At which share of Cr replaced by Ru does the volume per atom of TaCrN (P4/nmm) come to 11.9 Å³, within 0.1 Å³? Calculations with r2SCAN in the unnamed code answer this. At present, the runs are limited to 0, 25, 50, 75 and 100 %.

At 50 %, the starting run gives 11.5 Å³. This is too low, and one run does not show which way to go, so a second run follows at 25 %. It gives 11.2 Å³. Drawing a straight line through the last two results puts the target near 83 %. The closest setting on offer, 75 %, gives 11.7 Å³. The last two runs, joined by a straight line, point to about 95 %. The nearest setting available is 100 %, and it gives 11.9 Å³. With the target of 11.9 Å³ met within the tolerance, the search ends.